**The uniaxial stress of TiO2 (C2/m) as a function of strain along [010] under uniaxial stress: locating the target**

For TiO2 (C2/m), we are looking for the strain along [010] under uniaxial stress that gives a uniaxial stress of 5.182 GPa within 0.600 GPa. Each run is a Buckingham calculation in LAMMPS. Runs are only possible at -2, -1, +1 and +2 %.

At -1 %, the starting point, the result is -3.059 GPa.

So far the result is too low. Since more stretching needs more tensile stress, we moved to +1 % next, and that gave 2.889 GPa.

Following a straight line through the last two runs, the target should be near +1.8 %. At +2 %, the nearest setting available, we get 5.585 GPa.

This is close enough to the target of 5.182 GPa, and we stop after three runs.